In this part I wanted to find out at which biaxial strain in the (010) plane the density of Ge3C (C2/m) reaches 5.43 g/cm³, within 0.01 g/cm³. To answer this I ran calculations with SevenNet-0 in SevenNet. My calculations are limited to the settings -2, -1, 0, +1 and +2 %.

I started at 0 % and got 5.49 g/cm³. The value so far was too high. Since stretching a crystal usually lowers its density, I moved to +2 %, which gave 5.38 g/cm³. I drew a straight line through my last two results, which crosses the target near +1.1 %. The nearest setting available was +1 %, giving 5.43 g/cm³. Since this lies within the tolerance, I took it as the final result and stopped.